**A search over the strain along [0001] under uniaxial stress for a desired transverse strain in AlGa2InSb4 (R3m)**

This section seeks the strain along [0001] under uniaxial stress for which AlGa2InSb4 (R3m) attains a transverse strain of 0.535 %, allowing a deviation of 0.070 %. The transverse strain is calculated with r2SCAN using the unnamed code. Runs were possible at -3, -1.5, +1.5 and +3 % only, and the discussion below is confined to these settings.

As a starting point, the calculation at -3 % gives 0.666 %.

At -1.5 %, the calculation gives 0.318 %. This setting was selected because the preceding value was too high and because a crystal that is stretched in one direction usually shrinks across it.

No available setting reproduces the target of 0.535 % within the tolerance. The target lies between the results for the neighbouring settings -3 % and -1.5 %, yet neither is sufficiently close. The nearer of the two is -3 %, with 0.666 %, and a linear interpolation between the two results reaches the target at approximately -2.4 %.